**The biaxial strain in its plane at which Hf3TeSe5 (single layer) has the wanted mean nearest-neighbour distance**

The question is which biaxial strain in its plane gives Hf3TeSe5 (single layer) a mean nearest-neighbour distance of 2.7162 Å, to within 0.0020 Å. I answered it with PBE calculations in VASP. Runs are only available at -2.4, -1.2, 0, +1.2 and +2.4 %.

A first run at 0 % gives 2.6982 Å.

Stretching a crystal usually moves its atoms apart. With the current value too low, that points to +2.4 %, and the run there gives 2.7148 Å. Close enough to 2.7162 Å, so that ends the search after two runs.